Selecting from crystals that contain titanium by mean nearest-neighbour distance

Among 13 crystals that contain titanium, we look for one with a mean nearest-neighbour distance of 2.1734 Å, within 0.0200 Å. The mean nearest-neighbour distance is calculated with PBEsol using VASP, for one candidate after another. Each candidate's mean atomic mass is known in advance. The values are as follows.

| candidate | structure | mean atomic mass (u) |
|---|---|---|
| HfTiNbVSi8 | Cm | 50 |
| TiAlN2 | P4/nmm | 26 |
| HfTi4NbC6 | P3m1 | 45 |
| TiGe3O8 | P2 | 33 |
| TiNbS4 | I4_1/a | 45 |
| HfTi2Ni2Si3 | Pm | 59 |
| Ti3Ru2Mo | P4/mmm | 74 |
| KYTiO4 | P4/nmm | 34 |
| Ti4Co7Si3Ge3 | R3m | 53 |
| BaHfTiSnO6 | F-43m | 58 |
| TiNbPtRu | P4mm | 109 |
| Ti8CN3 | P2/m | 36 |
| ZrHf2Ti2N5 | Imm2 | 61 |

In earlier results for crystals that contain titanium, the mean atomic mass and the mean nearest-neighbour distance have mostly risen together, so that a higher mean atomic mass usually means a larger mean nearest-neighbour distance. We follow this pattern when choosing the next candidate. Our first choice is Ti3Ru2Mo, and its mean nearest-neighbour distance turns out to be 2.6534 Å. This is above the target. A lower mean atomic mass should help. TiGe3O8 has a mean atomic mass of 33 u, and its result is 1.8732 Å. A straight line through the last two results puts the target at a mean atomic mass of about 49 u. Of the remaining candidates, HfTiNbVSi8 comes nearest, with 50 u, and gives 2.4840 Å. This is too high, so a crystal with a lower mean atomic mass comes next: KYTiO4, with 34 u. It gives 2.0496 Å. A linear estimate from the two most recent results suggests a mean atomic mass of roughly 39 u. The closest candidate left is Ti8CN3, at 36 u, which yields 2.0633 Å. As the value falls short of the target, a crystal with a higher mean atomic mass is chosen next. This is HfTi4NbC6, at 45 u, and the result is 2.1785 Å. This matches the target within the tolerance, so this crystal is the one we were looking for.